### Searching crystals that contain indium for a given band gap

Using revPBE+D3(BJ) calculations in Quantum ESPRESSO, one crystal at a time, we look among 14 crystals that contain indium for a band gap of 0.69 eV, within 0.07 eV. The crystal structures used here had been relaxed beforehand with another method, PBEsol.

The mean atomic mass is already known for every candidate and is listed in the table below.

```
candidate	structure	mean atomic mass (u)
AlGaInAs3	Cc	73
Zn2Al3InO8	Cm	32
Zn3AlInO6	R3m	39
Al2GaInP4	R3m	45
GaInO3	R-3	47
Ga3In3Sb4As2	Cm	99
Al2In2Sb3As	Cmm2	90
Al5In3Sb4As2P2	Cm	74
Li3InSe2	Cmme	49
In2AsP	Pmn2_1	84
Al5In3Bi2Sb4P2	Cm	90
GaIn2AsP2	Imm2	73
Ga3InO6	R-3	42
GaInSb2	P3m1	107
```

For crystals that contain indium, earlier results indicate that mean atomic mass and band gap mostly run against each other. A higher mean atomic mass tends to mean a smaller value of band gap, and we let this steer the search. For GaInO3, our first candidate, the result is 1.87 eV. This is too high, so we turn to a crystal with a higher mean atomic mass: In2AsP, whose mean atomic mass is 84 u. It gives 0.23 eV. A linear estimate from the last two points places the target at a mean atomic mass of roughly 74 u. We therefore take Al5In3Sb4As2P2 (74 u), the nearest of those left, and obtain 0.55 eV. This is too low, so we turn to a crystal with a lower mean atomic mass: AlGaInAs3, whose mean atomic mass is 73 u. It gives 0.70 eV. This is the crystal we were looking for, and it took four runs to find it.